## Which biaxial strain in the (0001) plane gives GeSn (P3m1) the wanted mean nearest-neighbour distance

To find the biaxial strain in the (0001) plane at which the mean nearest-neighbour distance of GeSn (P3m1) is 2.5989 Å, within 0.0020 Å, I ran a series of calculations with PBEsol in GPAW 26.7.0. Runs are possible only at -2.4, -1.2, 0, +1.2 and +2.4 %, so that is the set of settings to choose from.

My starting point was 0 %, and the result there was 2.6108 Å.

The value so far was too high, and since stretching a crystal usually moves its atoms apart, the next setting had to lie on the side that corrects this. I chose -2.4 %, which gave 2.5873 Å.

A linear estimate from the last two runs gives roughly -1.2 %, and since -1.2 % is the nearest available setting, I ran that and obtained 2.5989 Å.

Since this lies within the tolerance, the search was complete after three runs.